**Density of Cd2TeSe (P3m1) as a function of share of Se replaced by S**

At which share of Se replaced by S does the density of Cd2TeSe (P3m1) come to 5.739 g/cm³? The answer is found by calculations with PBEsol in VASP. A deviation of up to 0.010 g/cm³ is accepted. Only the settings 0, 25, 50, 75 and 100 % are available for runs.

The starting setting is 50 %. The calculated value there is 5.603 g/cm³. The target is higher than this result. A second point is needed to find the direction. At 75 %, the value is 5.527 g/cm³. A linear estimate from the last two runs puts the target near 5 %. The closest setting that can be used is 0 %. It gives 5.744 g/cm³. This meets the tolerance. The workflow ends the search.